## Share of Sc replaced by Al as a control on the Young's modulus of ScN (rock salt)

This search looks for the share of Sc replaced by Al that brings the Young's modulus of ScN (rock salt) to 434.0 GPa within 6.0 GPa. All runs use PBE in Quantum ESPRESSO. Only the settings 0, 25, 50, 75 and 100 % were available for the runs.

At 50 %, the first run yields 396.3 GPa. A second run at 0 % is needed, because the value is too low and one point alone does not show the direction. It gives 370.3 GPa. Moving the wrong way, the value drifted from the target, so the search turns to 100 %, which gives 498.4 GPa. The runs at 50 % and 100 % lie on either side of the target, so 75 % is chosen next. The result is 432.1 GPa. That result lies close enough to 434.0 GPa, so no further run is needed. By interpolating between the runs, the setting that gives exactly 434.0 GPa comes to about 75.7 %.